Which of 10 crystals of space group P-6m2 that contain oxygen has an effective hole mass of 1.960 mₑ, within 0.070 mₑ? Each candidate is calculated in turn. The calculations use PBE in GPAW. The table below shows the minimum direct gap for each candidate. These values come from earlier calculations.

| candidate | minimum direct gap (eV) |
|---|---|
| RbCa4AsO3 | 1.73 |
| Na2SrSnO4 | 1.17 |
| BaCaO2 | 2.92 |
| CaPbO2 | 1.71 |
| NaCa4AsO3 | 1.03 |
| KCa4AsO3 | 1.60 |
| SrCaO2 | 3.18 |
| CsCa4AsO3 | 1.84 |
| La2InBiO6 | 2.65 |
| Al2CuAuO4 | 2.08 |

Earlier results cover crystals of space group P-6m2 that contain oxygen. In them, a smaller effective hole mass usually accompanies a larger minimum direct gap. That trend guides which candidate comes next.

A first calculation for Al2CuAuO4 gives 0.512 mₑ. The value falls short. A smaller minimum direct gap should help. NaCa4AsO3 has 1.03 eV and gives 2.411 mₑ. Drawn straight through the last two results, the line meets the target near 1.28 eV in minimum direct gap. Na2SrSnO4 comes nearest of the rest, at 1.17 eV. The value is 2.913 mₑ. Against the rule of thumb, Na2SrSnO4 moved the value away from the target. The minimum direct gap does not settle everything. The search carries on. With the result too high, CsCa4AsO3 is chosen for its larger minimum direct gap of 1.84 eV. It yields 1.978 mₑ. The match is found. The search ends here, after four runs.